**Which strain along [0001] under uniaxial stress brings HfPdO3 (R-3) to the target volume per atom?**

Here we search for the strain along [0001] under uniaxial stress at which the volume per atom of HfPdO3 (R-3) equals 12.62 Å³ to within 0.01 Å³, using r2SCAN in the unnamed plane-wave code. The workflow supports runs at 0, +1, +2 and +3 % and at no other settings.

The starting point is +3 %, with a result of 12.66 Å³. The value so far is too high. Since stretching a crystal usually gives it more volume, the next setting to try is +1 %, which gave 12.56 Å³. Following a straight line through the last two runs, the target falls at about +2.2 %. So the next run is at +2 %, the nearest available setting, giving 12.61 Å³. This meets the target of 12.62 Å³ within the tolerance, so no further runs are needed.